# Finding the biaxial strain in the (001) plane at which TiNbSbO6 (P-1) reaches a given in-plane stress

The question is at which biaxial strain in the (001) plane the in-plane stress of TiNbSbO6 (P-1) reaches 2.015 GPa, within 0.200 GPa. I answered it with PET-MAD-S 1.6 calculations in UPET. We can only run the calculations at -1, -0.5, +0.5 and +1 %.

At -1 %, the first run gives -2.243 GPa. The value so far is too low. Since more stretching needs more tensile stress, the next run was -0.5 %, which gave -1.107 GPa.

The linear estimate from the last two runs is about +0.87 %. The closest setting available is +1 %, giving 1.926 GPa. The result is within the tolerance. The search is finished after three runs.

All runs described above are listed below in the order they were made.

| strain (%) | in-plane stress (GPa) |
|---|---|
| -1 | -2.243 |
| -0.5 | -1.107 |
| 1 | 1.926 |